Crystals of space group Pmm2 that contain oxygen: selection by maximum zone-centre phonon frequency without LO shift

The maximum zone-centre phonon frequency without LO shift of 9 crystals of space group Pmm2 that contain oxygen is calculated one by one with PET-MAD-S 1.6 (UPET) until one reaches 1037.03 cm⁻¹ within 4.00 cm⁻¹.

Candidates with their volume per atom, as calculated before:

| candidate | volume per atom (Å³) |
|---|---|
| WTeO6 | 13.68 |
| Ta3SbO10 | 13.76 |
| W3SeO12 | 13.54 |
| HfTi2WO8 | 17.54 |
| W3MoO12 | 13.97 |
| HfTiPb2O6 | 13.59 |
| WMoO6 | 14.08 |
| CrW3O12 | 13.56 |
| HfWO5 | 14.10 |

Guide for the search: in earlier results for crystals of space group Pmm2 that contain oxygen, maximum zone-centre phonon frequency without LO shift mostly falls as volume per atom rises, a larger volume per atom going with a lower maximum zone-centre phonon frequency without LO shift. Began with HfTi2WO8, which gives 936.16 cm⁻¹. This is too low, so the next candidate has a smaller volume per atom: HfWO5, with 14.10 Å³. It gives 929.03 cm⁻¹. Against the heuristic: HfWO5 is further from the target. Volume per atom is not all that counts. Continuing. To bring the result up, W3SeO12 is calculated next, with a smaller volume per atom of 13.54 Å³. It gives 1038.16 cm⁻¹. This is the crystal sought. Search closed.